Calculations with PBE+D3 in SIESTA were used to determine at which strain along [110] under uniaxial stress the minimum direct gap of Al4SbAsP2 (P-42m) came to 0.379 eV, within 0.020 eV. Runs could be performed only at -3.6, -2.4, -1.2 and 0 %.

Starting at -1.2 %, the first result was 0.484 eV. The value was too high. Since one run alone did not show which way to go, a second run followed at -3.6 %, giving 0.254 eV.

A linear estimate from the last two runs put the target at about -2.3 %, so the next run was made at the nearest available setting, -2.4 %. It gave 0.375 eV. That value was close enough to 0.379 eV, and no further runs were made. In total the search took three runs.